The aim is to find, among 10 crystals of two elements, a crystal whose Debye temperature is 234.5 K to within 20.0 K. Candidates were calculated one after another using optB88-vdW in CP2K. The table below gives, for each candidate, the mean nearest-neighbour distance obtained in earlier calculations.

| candidate | structure | mean nearest-neighbour distance (Å) |
|---|---|---|
| AlAg3 | Cu3Au type | 2.91 |
| AuSi | NiAs type | 2.66 |
| LaH2 | fluorite | 2.45 |
| PtP2 | Pa-3 | 2.28 |
| HfZn | CsCl type | 2.86 |
| AlN | zinc blende | 1.90 |
| Hf2Pd | I4/mmm | 2.89 |
| NbZn3 | Cu3Au type | 2.79 |
| InNi | CsCl type | 2.74 |
| GaN | zinc blende | 1.98 |

In earlier results for crystals of two elements, crystals with a larger mean nearest-neighbour distance have mostly shown a lower Debye temperature. This observation is used to choose among the candidates.

The first candidate is AlN, whose Debye temperature comes out as 941.1 K.

To lower the result, a candidate with a larger mean nearest-neighbour distance is needed. AlAg3, at 2.91 Å, gives 224.9 K.

This is the crystal that was looked for, and the search concludes after two runs.